Screening crystals that contain chromium for a target minimum direct gap

Among 9 crystals that contain chromium, the search is for one with a minimum direct gap of 2.39 eV within 0.06 eV, using PBE calculations in SIESTA, one candidate at a time. Earlier calculations give the volume per atom of each candidate, as listed below.

| candidate | structure | volume per atom (Å³) |
|---|---|---|
| MgCr2O4 | I4_1/amd | 10.597 |
| K3LiCr2O8 | P-3m1 | 15.285 |
| MgCrO4 | Cmcm | 12.745 |
| CrSi2 | P6_422 | 11.950 |
| ZnCr2O4 | I4_1/amd | 10.522 |
| K3NaCr2O8 | P-3m1 | 16.410 |
| K3Cr2AgO8 | P-3m1 | 16.499 |
| CrF3 | R-3c | 11.581 |
| CaCrO4 | I4_1/amd | 14.220 |

The choice draws on earlier results for crystals that contain chromium: those with a larger volume per atom mostly show a larger minimum direct gap.

First in line is MgCr2O4, whose minimum direct gap is 1.49 eV. This is too low, so a crystal with a larger volume per atom is next: MgCrO4, with 12.745 Å³. It gives 2.42 eV. With this result, the crystal sought has been found.